Target: a minimum direct gap of 0.43 eV, within 0.07 eV. Candidates: 10 crystals of space group P-4m2. Each is calculated in turn with PBE+D3(BJ) in Quantum ESPRESSO 7.5.

Known values of the mean nearest-neighbour distance from earlier calculations are listed for all candidates.

```json
[
  {"candidate": "NaLiHgTe2", "mean nearest-neighbour distance (Å)": 2.8961},
  {"candidate": "MgHgCl4", "mean nearest-neighbour distance (Å)": 2.4490},
  {"candidate": "AlInAs2", "mean nearest-neighbour distance (Å)": 2.5115},
  {"candidate": "CuAgCl2", "mean nearest-neighbour distance (Å)": 2.5383},
  {"candidate": "MgCdTe2", "mean nearest-neighbour distance (Å)": 2.7879},
  {"candidate": "Mg2SeS", "mean nearest-neighbour distance (Å)": 2.4755},
  {"candidate": "LiCuBr2", "mean nearest-neighbour distance (Å)": 2.4833},
  {"candidate": "CuAgBr2", "mean nearest-neighbour distance (Å)": 2.6500},
  {"candidate": "HgIF", "mean nearest-neighbour distance (Å)": 2.5422},
  {"candidate": "CdHgI2Br2", "mean nearest-neighbour distance (Å)": 2.7426}
]
```

Guide for the search: earlier results for crystals of space group P-4m2. In these, the minimum direct gap is mostly smaller where the mean nearest-neighbour distance is larger.

The first candidate is MgCdTe2. Its minimum direct gap comes out as 1.52 eV. Too high. The next pick is NaLiHgTe2, whose mean nearest-neighbour distance is larger, at 2.8961 Å. It gives 0.39 eV. This crystal matches the target of 0.43 eV. The search is complete after two runs.